Sought: which of 15 crystals that contain phosphorus has a longitudinal speed of sound of 5.77 km/s, within 0.10 km/s. The longitudinal speed of sound is calculated with PET-OMat-S in UPET, one candidate at a time.

The mean atomic mass of each candidate is already known and is listed below.

```
candidate,structure,mean atomic mass (u)
Ga2In2SbP3,Amm2,73
B8SbAsP6,Amm2,29
BaFe2AsP,I4mm,71
Zr2TaP3,I4/mmm,76
ScP,rock salt,38
Ca3Ag3AsP2,P-62c,65
AlGa5Sb3P3,R3,69
SrCaZn4P4,C2/m,51
OsAsP,P2_12_12,99
Ga3In3SbAsP4,Pm,73
Ga3BSbP3,P3m1,54
AlGa2AuP4,Pm,61
Cr3Ru3P2,Pm,65
NaLi2P,Heusler,17
Sn3P4,P6_3/m,69
```

Among crystals that contain phosphorus, a higher mean atomic mass has mostly gone with a lower longitudinal speed of sound in earlier results. The choice is guided by this.

First candidate: NaLi2P. Result: 6.36 km/s. The result is too high, so a crystal with a higher mean atomic mass is taken next: B8SbAsP6, with 29 u. It gives 9.03 km/s. For B8SbAsP6, the result went the wrong way, contrary to expectation from the mean atomic mass. Other factors evidently play a part. The search is continued. Since the last value exceeds the target, a candidate with a higher mean atomic mass is chosen. Zr2TaP3 (76 u) gives 5.81 km/s. This crystal matches the target, so the search is stopped. Total: three runs.